The question here is which biaxial strain in the (0001) plane gives Zn3CdSeS3 (P3m1) a density of 4.378 g/cm³, within 0.010 g/cm³. It is answered by a series of PET-OMat-S calculations in UPET. Calculations are available only at the settings 0, +1.5, +3 and +4.5 %.

The initial run is made at +4.5 % and gives 4.198 g/cm³. It is established that stretching a crystal usually lowers its density. Since the value so far is too low, the search moved to +3 %, where the calculation gave 4.284 g/cm³.

A linear estimate from the last two results places the target near +1.4 %. The closest setting that can be used is +1.5 %, and it yields 4.373 g/cm³. Since this value is within the tolerance of the target value, no further runs are needed.